This search runs through 12 crystals that contain zirconium, one calculation at a time, until one has a Fermi velocity of 3.915 ×10⁵ m/s, within 0.200 ×10⁵ m/s. All calculations use r2SCAN in GPAW 26.7.0.

Previous calculations have established the volume per atom of every candidate. These values are collected in the following table.

| candidate | volume per atom (Å³) |
|---|---|
| ZrSiSnC (Pmm2) | 18.55 |
| ZrNbRe2 (C2/m) | 16.79 |
| ZrNbN2 (R-3m) | 11.32 |
| ZrH2 (fluorite) | 9.18 |
| Zr3Cu (Cu3Au type) | 19.85 |
| ZrPbPI (R3m) | 29.78 |
| ZrHfSi2 (P4/mmm) | 19.42 |
| ZrC2 (P6/mmm) | 9.79 |
| ZrMoN2 (P4/mmm) | 11.05 |
| Zr2Zn (I4/mmm) | 20.36 |
| ZrNbCN (P4/mmm) | 11.74 |
| ZrTaSiGe (Pmmm) | 17.38 |

Previous results for crystals that contain zirconium point to a pattern. Those with a larger volume per atom tend to have a lower Fermi velocity, and this pattern steers the search. We start with ZrPbPI. Its Fermi velocity is 2.442 ×10⁵ m/s. The last result lies below the target, which calls for a smaller volume per atom. The candidate Zr3Cu, at 19.85 Å³, yields 2.826 ×10⁵ m/s. This is too low, so the next candidate should have a smaller volume per atom: ZrNbRe2, with 16.79 Å³. It gives 6.289 ×10⁵ m/s. Joining the last two results with a straight line points to a volume per atom near 18.89 Å³. The closest remaining candidate is ZrSiSnC, at 18.55 Å³, which yields 3.924 ×10⁵ m/s. This is close enough to the target of 3.915 ×10⁵ m/s, so this crystal is the one the search was looking for, found after four runs.